The strain along [001] under uniaxial stress at which the volume per atom of Na2SeO4 (Fddd) reaches 14.746 Å³, within 0.009 Å³, was determined by calculations with PBE in GPAW 26.7.0. Only 0, +0.8, +1.6 and +2.4 % are available as settings for these runs.

First, a run at 0 % was made, giving 14.624 Å³. So far the value is too low. The next setting, +1.6 %, was picked on the side indicated by the fact that stretching a crystal usually gives it more volume, and it gave 14.747 Å³. The target of 14.746 Å³ is met within the tolerance, so no further runs were needed. An interpolation between the runs places exactly 14.746 Å³ at about +1.587 %.